Finding the biaxial strain in the (11-20) plane that gives GeSiC2 (R3m) a chosen Poisson's ratio

Using PBEsol in Quantum ESPRESSO, we look for the biaxial strain in the (11-20) plane that brings the Poisson's ratio of GeSiC2 (R3m) to 0.23, within 0.01. We can run calculations at -3.6, -2.4, -1.2 and 0 % and at no other settings.

The first run, at 0 %, gives 0.18.

With the first run at the end of the available range and its result too low, the search can only move one way. Next is -1.2 %, which gives 0.20.

Since the last step fell short of the target while moving the right way, we continue to -2.4 %. The result is 0.21.

That was a move in the right direction, though not far enough, so we go on to -3.6 %, which gives 0.23.

This meets the target of 0.23 within the tolerance, so no further runs are needed.